# Which of the crystals of space group I4/mmm has the wanted density of states near the Fermi level

Which of 11 crystals of space group I4/mmm has a density of states near the Fermi level of 0.483 states/eV per atom, within 0.010 states/eV per atom? We calculate the density of states near the Fermi level with r2SCAN+D3(BJ) in GPAW 26.7.0, one candidate at a time.

The known mean atomic mass of all candidates appears in the following table.

\begin{tabular}{lr}
\hline
candidate & mean atomic mass (u) \\
\hline
Sr2CuBr2O2 & 62 \\
NbF4 & 34 \\
AuCl & 116 \\
PdBi2 & 175 \\
WGe2 & 110 \\
I & 127 \\
Sn2CS2 & 63 \\
In & 115 \\
Br & 80 \\
BaAl4 & 49 \\
WAs2 & 111 \\
\hline
\end{tabular}

To choose among the candidates, the search uses what earlier results show for crystals of space group I4/mmm, namely that a higher mean atomic mass mostly comes with a higher density of states near the Fermi level. Starting with In, we find a density of states near the Fermi level of 0.400 states/eV per atom. A higher mean atomic mass should raise the value, so we try I (127 u) and find 0.481 states/eV per atom. This crystal is therefore the one the search looks for.